A screen of crystals of space group Pmmn for a chosen volume per atom

Among 10 crystals of space group Pmmn, one with a volume per atom of 12.66 Å³, within 0.60 Å³, was searched for by calculating candidates one by one with PBE+D3(BJ) in VASP 6.6.1. Each candidate's mean atomic mass, known in advance, appears in the table below.

| candidate | mean atomic mass (u) |
|---|---|
| CrSBr | 55 |
| BeTe | 68 |
| V2O5 | 26 |
| Sb | 122 |
| PbO | 112 |
| TiNCl | 32 |
| CuTe | 96 |
| SnO | 67 |
| NiSi | 43 |
| CrClO | 34 |

Among crystals of space group Pmmn, a higher mean atomic mass has mostly gone with a larger volume per atom in earlier results. The search was guided by this relation. The first candidate, BeTe, gives a volume per atom of 26.75 Å³. Being too high, the value calls for a lower mean atomic mass. For V2O5, with 26 u, the result is 12.78 Å³. Accordingly, this is the crystal being sought, found after two runs.